Which pressure brings the mean nearest-neighbour distance of Al2Au (antifluorite) to 2.552 Å, within 0.004 Å? rev-vdW-DF2 calculations in Quantum ESPRESSO are made at several settings to find out. The available settings are limited to 0, 4, 8, 12 and 16 GPa.

Starting at 0 GPa gives a value of 2.619 Å. It is known that pressure usually brings the atoms closer together. The value so far being too high, 4 GPa was chosen next and gave 2.590 Å. A linear estimate from the last two results puts the target near 9.2 GPa. The closest setting is 8 GPa, which gives 2.564 Å. Continuing in the same direction, the next run at 12 GPa gives 2.542 Å. Settings 8 GPa and 12 GPa are next to each other and their results enclose the target of 2.552 Å. Neither is close enough. The closer of the two is 12 GPa, at 2.542 Å. On a straight line between them, the target lies near 10.2 GPa.

The complete sequence of runs is given in the following table.

```
pressure (GPa)  mean nearest-neighbour distance (Å)
0                                             2.619
4                                             2.590
8                                             2.564
12                                            2.542
```